Calculations with PBE+U in SIESTA 5.4.2 are used to find the pressure at which the volume per atom of LiCoO2 (R-3m) equals 7.99 Å³ to within 0.02 Å³. Calculations are restricted to the settings 0, 1.5, 3 and 6 GPa.

A first run at 0 GPa gives a value of 8.30 Å³. Status: the value is too high. It is known that pressure lowers the volume per atom. Setting 3 GPa lies on the side this indicates, and its result is 8.12 Å³. By a linear estimate the target lies at about 5.2 GPa. The nearest setting, 6 GPa, is run next and gives 7.98 Å³. This is within tolerance of the target, and the search ends.